For Mg3AsP (Pmm2), we look for the biaxial strain in the (001) plane that gives a minimum direct gap of 1.05 eV within 0.01 eV, using PBE+D3 calculations in SIESTA. Runs are possible only at 0, +1, +2 and +3 %, and the search therefore stays within this set.

We start at 0 % and obtain 1.22 eV.

The first run uses the outermost setting and returns a value that is too high, so every remaining candidate lies on one side of it. The next run uses +2 % and gives 1.04 eV. The result meets the target of 1.05 eV within the tolerance, so the search stops here.